Calculations at the AM05 level with SIESTA 5.4.2 were used to find the biaxial strain in the (001) plane for which the density of Hf3CN2 (C2/m) equals 14.055 g/cm³ to within 0.030 g/cm³. The available settings are restricted to -3, -2, -1 and 0 %.

At 0 %, a value of 13.641 g/cm³ was obtained.

The value obtained so far was too low. Since stretching a crystal usually lowers its density, the search moved to -1 %, which gave 13.854 g/cm³.

From a straight line through the two most recent points, the target is expected at about -1.9 %. The run at -2 %, the nearest available setting, yielded 14.069 g/cm³.

This result agrees with the target within the tolerance, so that no further runs were required.